Our question is at what pressure the lattice parameter c of Hf2CoNi2Si4 (Imm2) reaches 9.52 Å, allowing a tolerance of 0.07 Å. To answer it, we run calculations with PET-MAD-S 1.6 in UPET 0.3.1. Only 0, 2.5, 5 and 10 GPa are available as settings for the runs, and any answer must be chosen from among them.

We begin with a first run at 0 GPa, which gives 10.98 Å. Because the current value is too high, we need to push it the other way. Here a basic physical fact helps: pressure usually shortens the lattice parameters. Following it, we choose 2.5 GPa and obtain 10.85 Å. That step helped, though not enough. Going further, to 10 GPa, we get 9.49 Å. That result is close enough to the target, 9.52 Å, and the search ends after three runs.